## Finding the biaxial strain in the (100) plane at which MgZn3O4 (I-42m) reaches a target in-plane stress

To answer at which biaxial strain in the (100) plane the in-plane stress of MgZn3O4 (I-42m) reaches -0.62 GPa within 0.10 GPa, runs with rigid-ion Morse in LAMMPS are carried out. Within this work, runs are possible at -1.5, -0.75, +0.75 and +1.5 % and at no other settings.

First, +1.5 % is tried, giving 0.96 GPa.

It is known that more stretching needs more tensile stress. With the present value too high, the next run therefore uses -0.75 %, which yields -0.60 GPa.

Since this result is close enough to the target of -0.62 GPa, the search ends.